Searching among crystals that contain zinc for a crystal with a set band gap

Which of 14 crystals that contain zinc has a band gap of 4.4 eV, within 0.2 eV? I calculate the band gap with PBE in Quantum ESPRESSO, one candidate at a time. The geometries come from a prior relaxation carried out with LDA.

The mean atomic mass of all candidates is known beforehand. It is given in the following table.

| candidate | mean atomic mass (u) |
|---|---|
| MgHf2ZnO6 (R3) | 54.3 |
| CaZnO2 (P3m1) | 34.4 |
| ZnAl2O4 (spinel) | 26.2 |
| MgZn4CdS6 (R3m) | 49.2 |
| ZnS (wurtzite) | 48.7 |
| NaZn2In2 (I4/mmm) | 76.7 |
| ZnHgSe2 (R3m) | 106.0 |
| Na2Zn3Te4 (P-43m) | 83.6 |
| ZnGeN2 (Pna2_1) | 41.5 |
| MnZn2Ni (P4/mmm) | 61.1 |
| ZnCd3S4 (P3m1) | 66.4 |
| ZnHgS2 (R3m) | 82.5 |
| Zn4Si3GeN8 (P-4) | 33.2 |
| Sc2ZnO4 (spinel) | 31.3 |

In earlier results for crystals that contain zinc, the band gap mostly went down when the mean atomic mass went up. This guides the search.

1. For ZnHgS2, the first candidate, the band gap comes out as 0.5 eV.
2. Since this falls short, the next candidate should have a lower mean atomic mass. I choose ZnAl2O4, at 26.2 u, and get 4.3 eV.

This crystal meets the target, and I end the search.